The question is at which strain along [001] under uniaxial stress the minimum optical phonon frequency of TiO2 (I4_1/amd) reaches 134 cm⁻¹, within 1 cm⁻¹. Calculations with PBEsol in VASP are used to answer it. Calculations are available only at -2.4, -1.2, 0, +1.2 and +2.4 %.

Starting at +1.2 %, the calculation returns 144 cm⁻¹. Since the value is too high and one run gives no trend, a further run follows at 0 %. It gives 140 cm⁻¹.

Since the last step fell short, the setting is pushed further to -1.2 %. The result is 137 cm⁻¹. A linear estimate from the last two results points to about -2.4 %. The closest setting that can be used is -2.4 %. It yields 134 cm⁻¹. This lies within the tolerance of the target, and the search ends.